**TiSi6C7 (R3m): finding the strain along [0001] under uniaxial stress that gives the wanted volume per atom**

I want to know at which strain along [0001] under uniaxial stress the volume per atom of TiSi6C7 (R3m) reaches 10.81 Å³, within 0.01 Å³. I answer this with PBEsol calculations in VASP. The available runs cover -1.5, -0.75, 0, +0.75 and +1.5 % and nothing in between.

The run at 0 % comes out at 10.69 Å³.

With the value too low, I used what is known from physics: stretching a crystal usually gives it more volume. That pointed me to +0.75 %, and the run gave 10.75 Å³.

The linear estimate from the last two points is +1.50 %. I take +1.5 % as the nearest available setting. It gives 10.81 Å³.

This result meets the target within the tolerance, and three runs were enough.